We looked for the biaxial strain in the (001) plane at which ZrNbCN (P4mm) has a volume per atom of 11.5 Å³, to within 0.1 Å³, using PBE in the unnamed plane-wave code. Runs were only possible at -3, -1.5, 0, +1.5 and +3 %.

We started at 0 %, which gave 11.8 Å³. Because stretching a crystal usually gives it more volume and the last result was too high, the next setting followed directly: −1.5 %. Its run gave 11.5 Å³. It lay within the tolerance, and the search stopped there.